# Setting the in-plane stress of TiTaN (P4/nmm) by variation of biaxial strain in the (100) plane

Task: find the biaxial strain in the (100) plane at which TiTaN (P4/nmm) has an in-plane stress of 3.001 GPa (tolerance 0.300 GPa). Calculations are run with PBE in VASP 6.6.1. The available settings are limited to -1, -0.5, +0.5 and +1 %.

At +0.5 %, 1.500 GPa is obtained.

The value so far is too low. Since more stretching needs more tensile stress, the next setting was taken on the side this indicates: +1 %, which gave 3.033 GPa.

This falls within the tolerance, so no further settings were tried.

Interpolation between the runs puts the exact value of 3.001 GPa at about +0.990 %.